The task is to find the biaxial strain in the (0001) plane at which AlGa4P4N (R3m) has a volume per atom of 17.51 Å³, to within 0.08 Å³. Calculations with PBEsol, performed in VASP, provide the answer. Calculations can be carried out only at the following settings: -4.5, -3, -1.5 and 0 %.

The run at −4.5 % serves as a starting point and gives 16.89 Å³.
The value obtained so far is too low. Since stretching a crystal usually gives it more volume, the next run uses −3 %, which gives 17.29 Å³.
A straight line through the last two runs reaches the target at about −2.2 %. The nearest available setting is −1.5 %, which gives 17.70 Å³.
The results for the neighbouring settings −3 % and −1.5 % enclose the target of 17.51 Å³, but both miss the tolerance. Of the two, −1.5 % is closer, at 17.70 Å³. A linear fit between them suggests that the target would be met at about −2.2 %.